The search concerns ZrMoSe4 (P-6m2): which biaxial strain in the (0001) plane gives an in-plane stress of 1.7 GPa, within 0.4 GPa? It is carried out with rev-vdW-DF2 in VASP. No settings other than -2, -1, +1 and +2 % are available for runs.

At -1 %, the first result is -1.8 GPa. The value so far is too low. Since more stretching needs more tensile stress, +2 % was run next. It gave 3.2 GPa. A straight line through the two latest results meets the target at about +1.1 %. The setting +1 % is taken as nearest and gives 1.7 GPa. With this, the target of 1.7 GPa is matched within the tolerance. The search ends here.

The runs are collected in the following table, in the order in which they were carried out.

| strain (%) | in-plane stress (GPa) |
|---|---|
| -1 | -1.8 |
| 2 | 3.2 |
| 1 | 1.7 |